The task is to determine the strain along [111] under uniaxial stress that brings the maximum zone-centre phonon frequency without LO shift of InN (zinc blende) to 472.9 cm⁻¹ ± 0.8 cm⁻¹, by calculations with LDA in CP2K 2026.2. Runs can be performed at -2, -1, 0, +1 and +2 % and at no other settings.

Run one is made at 0 % and gives 468.4 cm⁻¹. The result lies below the target. To learn which way to move, a second run is made at +2 %. It gives 462.4 cm⁻¹. As the previous step went in the wrong direction, the next run is made on the other side, at -1 %. It gives 473.4 cm⁻¹. This is within the tolerance, and the search ends.